The target is a minimum direct gap of 9.586 eV for BN (wurtzite), within 0.008 eV, and the setting to be found is the biaxial strain in the (10-10) plane. All runs use mBJ in VASP 6.6.1. Structural relaxation was done in advance with PBEsol, and these calculations start from the relaxed structures. The available settings are limited to 0, +0.5, +1 and +1.5 %, and no runs are possible between or beyond them.

We start at 0 %, which gives 9.681 eV. The starting setting sat at the edge of what is available, and the value it produced is too high. That leaves only settings on one side. Running +0.5 % next gives 9.635 eV. The straight line through the last two points crosses the target at about +1.03 %. Running at +1 %, the closest available setting, gives 9.585 eV. That result is close enough to 9.586 eV, and the search stops.

The table below lists every run described above, in the order in which they were carried out.

| strain (%) | minimum direct gap (eV) |
|---|---|
| 0 | 9.681 |
| 0.5 | 9.635 |
| 1 | 9.585 |